The volume per atom of BeCu2GeTe4 (I-4) was calculated with UPET 0.3.1 at the PET-OMat-S level for several values of the share of Te replaced by Se, until a value of 25.51 Å³ was reached within 0.30 Å³. The available settings are restricted to 0, 25, 50, 75 and 100 %.

The first calculation, performed at 75 %, yielded 22.08 Å³.

As the result fell short of the target and one run does not indicate the direction, a second calculation was performed at 50 %, yielding 23.43 Å³.

A straight line through the last two runs reaches the target at about 11 %. The nearest available setting, 0 %, gave 26.16 Å³.

The runs at 0 % and 50 % lie on either side of the target. An intermediate setting, 25 %, was therefore used, and 24.75 Å³ was obtained.

Although the target of 25.51 Å³ is bracketed by the results for the neighbouring settings 0 % and 25 %, both deviate from it by more than the tolerance. The best agreement is found for 0 %, with 26.16 Å³. By linear interpolation, the target would be reached at roughly 12 %.